The aim here is to find the strain along [110] under uniaxial stress at which GaIn3P4 (P-43m) attains a band gap of 0.63 eV, to within 0.01 eV. The answer comes from calculations with PBEsol, run in Quantum ESPRESSO 7.5. Calculations are available only at the following settings: -3.6, -2.4, -1.2 and 0 %.

The search begins at 0 %, where the result is 0.77 eV. With the extreme setting of the first run giving too high a result, every remaining candidate lay on a single side of it. Of these, -1.2 % was tried next, and the calculation returned 0.73 eV. A straight line through the previous two results meets the target at approximately -4.2 %. Running at the nearest available setting, -3.6 %, gives 0.63 eV. With 0.63 eV at -3.6 %, the target of 0.63 eV is reached, and three runs have been made in total.